Which of 15 crystals of space group I4/mmm has a volume per atom of 13.44 Å³, within 1.00 Å³? To answer this, PET-OMAD-S calculations are run in UPET on one candidate after another. The table below lists the candidates together with their mean atomic mass, which is already known.

| candidate | mean atomic mass (u) |
|---|---|
| Nb4CN2 | 59 |
| CaLaBi | 129 |
| AlGa3P2N2 | 41 |
| BaSr3Ag8As8 | 93 |
| HfH2 | 60 |
| Ba2Bi | 161 |
| Ca2Bi | 96 |
| LiCuO | 29 |
| Sc2AlN3 | 26 |
| Mg2Al5 | 26 |
| TiMo2 | 80 |
| Ca2Ni6P5 | 45 |
| Sr2Bi | 128 |
| AlCu2 | 51 |
| Pt3Sb | 177 |

Among crystals of space group I4/mmm, earlier results show that those with a higher mean atomic mass mostly also have a larger volume per atom. This trend guided the choice of candidates.

The search begins with Pt3Sb, for which the calculation gives 16.50 Å³. With the result too high, Ba2Bi is chosen next for its lower mean atomic mass of 161 u. It gives 43.17 Å³. Against the rule of thumb, Ba2Bi lies further from the target than the previous candidate. Evidently the mean atomic mass is not all that counts, and further candidates are considered. Since the result lies above the target, the next candidate should have a lower mean atomic mass. This is LiCuO, with 29 u, and its calculation gives 11.14 Å³. The last two results define a straight line that reaches the target at a mean atomic mass of about 38 u. Of the candidates not yet calculated, AlGa3P2N2 (41 u) is closest, and its result is 13.02 Å³. This crystal is therefore the one that was sought, found after four runs.